Which of these 11 crystals of space group Immm that contain carbon reaches a density of 8.385 g/cm³, within 0.400 g/cm³? Candidates are calculated singly with r2SCAN in the unnamed plane-wave code. Known beforehand is the mean atomic mass of every candidate:

```
candidate  mean atomic mass (u)
Ti2TaC3                      52
Zr3CN2                       52
Mg3RuC4                      28
ZrTi2C3                      37
CaMg3C8                      17
Ta3W2C5                      97
V3CN2                        32
Hf3CN2                       96
Ti2VC3                       30
Ti3CN2                       31
Ta6NbC7                      90
```

Earlier results for crystals of space group Immm that contain carbon show mean atomic mass and density mostly rising together: a higher mean atomic mass, a higher density. The next candidate is chosen accordingly.

The search begins with Ti3CN2, giving 5.248 g/cm³. Since the value is too low, Ti2TaC3 follows, its mean atomic mass being higher at 52 u. It yields 8.257 g/cm³. This is the crystal sought, found after two runs.